We look for the pressure at which CO2 (Pnma) has a volume per atom of 12.5 Å³ (to within 0.1 Å³), using HSE06+D3 in VASP 6.6.1. Runs can be performed at 1, 2, 3 and 4 GPa, but not at any intermediate setting.

Starting at 1 GPa, we obtain 13.8 Å³.
Because pressure lowers the volume per atom, a value that is too high points toward 3 GPa. That run gives 12.3 Å³.
The results at 1 GPa and 3 GPa bracket the target. At 2 GPa, between the two, we obtain 12.9 Å³.
The target of 12.5 Å³ lies between the results for 2 GPa and 3 GPa, which are neighbouring settings, but neither is within the tolerance. The closest is 3 GPa, with 12.3 Å³. A straight line between the two results reaches the target at about 2.7 GPa.